Using PBEsol in GPAW, the formation energy is calculated for one candidate after another, in order to find which of 10 crystals of space group I-42m reaches -1.44 eV/atom within 0.05 eV/atom.

Earlier calculations give the following values of volume per atom for the candidates.

```
candidate,volume per atom (Å³)
Mg2AlCuSe4,23.688
MnAu2SnS4,22.358
ZrZnCu2Se4,22.553
In4GeSb2Se,31.687
MnCu2SnS4,19.700
NaNbAg2Te4,32.886
CdCu2SnSe4,24.052
Cu2ZnSnSe4,22.726
HfTiNb2O8,10.422
MnAg2SnS4,22.575
```

Earlier results for crystals of space group I-42m show that those with a larger volume per atom mostly have a higher formation energy. This guides the choice of candidates. The search begins with CdCu2SnSe4. Its formation energy is calculated to be -0.34 eV/atom. The result lies above the target. The next choice is therefore HfTiNb2O8, whose volume per atom of 10.422 Å³ is smaller. Its result is -2.89 eV/atom. A straight line through the last two results puts the target at a volume per atom of about 18.172 Å³. Of the crystals left, MnCu2SnS4 comes nearest, with 19.700 Å³. It gives -0.41 eV/atom. The search therefore ends without a match. On the evidence of the results so far and the rule that guided the search, the wanted crystal should have a volume per atom between 10.422 Å³ and 19.700 Å³, yet none of the untried candidates falls within that interval. The closest value obtained was that of MnCu2SnS4, at -0.41 eV/atom.